Films with (11-20) faces screened for ionisation energy

The question is which of 11 films with (11-20) faces has an ionisation energy of 8.533 eV, within 0.200 eV. I calculated the ionisation energy for one candidate at a time, with HSE06@PBE in GPAW. Before these calculations, the structures were relaxed with PBE. Earlier calculations give the band gap of each candidate. Here they are:

```
candidate         crystal structure                    film  band gap (eV)
MgCdTe2(11-20)                 P3m1                   7.0 Å          2.799
Mg2AsI(11-20)                   R3m                  11.2 Å          1.927
BaSr2CaO4(11-20)                  –  8 Å, Ca at the surface          3.266
CsSbF6(11-20)                   R-3                  12.2 Å          7.396
Li2WGeO6(11-20)                 R-3                   7.6 Å          3.733
HfSiC2(11-20)                   R3m                   8.3 Å          1.424
GaAlN2(11-20)                  R-3m                   8.9 Å          1.445
Li4IN(11-20)                   R-3m                   7.7 Å          2.679
ZnCd2Te3(11-20)                P3m1                   6.9 Å          2.199
ZnTe(11-20)                wurtzite                   6.5 Å          2.771
CdPbTeSe(11-20)                 R3m                   8.7 Å          2.253
```

For films with (11-20) faces, earlier results link the two properties. Those with a larger band gap mostly have a higher ionisation energy. I picked candidates on that basis. I started with Li4IN(11-20), which gives 4.715 eV. The result is below the target. I moved to a crystal with a larger band gap, CsSbF6(11-20) with 7.396 eV. It comes out at 11.310 eV. That is too high. So the next candidate has a smaller band gap: Li2WGeO6(11-20), at 3.733 eV. It gives 8.643 eV. That matches the target of 8.533 eV. The search ends with this crystal, after three runs.